Matching a desired band gap across crystals of space group R3m

To find a crystal among 13 crystals of space group R3m with a band gap of 3.6 eV (within 0.1 eV), candidates were calculated one after another at the HSE06@PBE level using GPAW 26.7.0. Prior to these calculations, all structures were relaxed with PBE+D3(BJ). The table below gives the known mean atomic mass for all candidates.

```
candidate  mean atomic mass (u)
Ga2PBr                     62.6
GaBiCS                     80.7
Mg2PBr                     39.9
GaS                        50.9
GeSiC2                     31.2
Mg2PI                      51.6
AlGaO3                     28.9
BiSbTeS2                  104.5
ZnSnTeSe                   97.7
Mg2PCl                     28.8
LiAlNCl                    20.8
NbBiC2                     81.5
NaAsNF                     32.7
```

Earlier results for crystals of space group R3m show that those with a higher mean atomic mass mostly have a smaller band gap. This guides the choice among the candidates.

The search starts with GaS, which yields a band gap of 2.2 eV. With the result below the target, we turned to LiAlNCl, whose mean atomic mass of 20.8 u is lower, and found 5.7 eV. A linear estimate from the last two results places the target near a mean atomic mass of 38.9 u. The closest remaining candidate is Mg2PBr, with 39.9 u. It gives 1.2 eV. On a linear estimate from the two most recent results, the target corresponds to a mean atomic mass near 29.7 u. The closest remaining candidate is AlGaO3, at 28.9 u. Its result is 3.6 eV. This matches the target of 3.6 eV within the tolerance, so this crystal is the one in question.